For Ge2SiN4 (I-42d), the strain normal to the plane is to be brought to −2.04 % within 0.20 % by choosing the biaxial strain in the (001) plane. Runs use PBEsol in Quantum ESPRESSO. The choice is restricted to -2, -1, +1 and +2 %.

First run at +1 %: the result is −1.09 %. The value so far is too high. Since a crystal that is stretched in a plane usually gets thinner across it, the next setting is +2 %, on the side this points to. It gives −2.15 %. The result is within the tolerance. The search is complete after two runs.